Calculations with PBE in GPAW are used to find out which strain along [001] under uniaxial stress brings the volume per atom of HfCo2 (cubic Laves) to 13.75 Å³, to within 0.01 Å³. Only a fixed set of settings is available for the runs, namely 0, +1, +2 and +3 %.

At 0 %, the first calculation gives 13.64 Å³. Because stretching a crystal usually gives it more volume, and the value at this point is too low, it makes sense to move to +1 %. This run gave 13.69 Å³. From the last two runs, a straight line would reach the target near +2.2 %. Since the nearest available setting is +2 %, the next run uses it and gives 13.75 Å³. This meets the target of 13.75 Å³ within the tolerance, and the search ends.